Runs with MACE-MPA-0 in MACE 0.3.16 are used to locate the strain along [010] under uniaxial stress at which the volume per atom of SrSnO3 (Imma) equals 13.740 Å³, within 0.010 Å³. Settings that can be run are limited to 0, +1.2, +2.4 and +3.6 %.

The first calculation, at +1.2 %, yields 13.825 Å³. So far the value is too high. The next run uses 0 %, chosen because stretching a crystal usually gives it more volume. It gives 13.739 Å³. The target was 13.740 Å³, and this result is within tolerance. Done. By interpolation between the runs, the exact value 13.740 Å³ corresponds to about +0.01 %.